We calculate the density of 11 crystals that contain copper one by one with LAK in VASP until one lands within 0.300 g/cm³ of 5.624 g/cm³. The following table gives the mean atomic mass of every candidate.

```
candidate,structure,mean atomic mass (u)
CuSn,R-3m,91.1
Cu2Se,Pn-3m,68.7
AlCu3,Pmmm,54.4
LiCuAu,Imma,89.2
Cu3Au,Cu3Au type,96.9
Ni2CuSn,Heusler,74.9
Cu3Au3Sn2,R-3m,127.4
Li2CuGe,F-43m,37.5
Mg3CuO4,Pm-3m,25.1
Hf2Cu,I4/mmm,140.2
ZnCu,CsCl type,64.5
```

Earlier results for crystals that contain copper show that a higher mean atomic mass mostly goes with a higher density. This guides the choice of the next candidate. The search begins with Hf2Cu. Its density comes out at 12.023 g/cm³. That is too high, so the next candidate has a lower mean atomic mass: ZnCu, at 64.5 u. It gives 8.081 g/cm³. Too high. The next choice is Li2CuGe, with a lower mean atomic mass of 37.5 u, and it returns 4.699 g/cm³. A linear estimate places the target at about 44.9 u in mean atomic mass, so we run AlCu3, whose mean atomic mass of 54.4 u is nearest. The result is 7.105 g/cm³. The search ends without a match. The results so far and the search rule put the wanted crystal at a mean atomic mass between 37.5 u and 54.4 u, but no untried candidate falls in that range. The closest result belongs to Li2CuGe, at 4.699 g/cm³.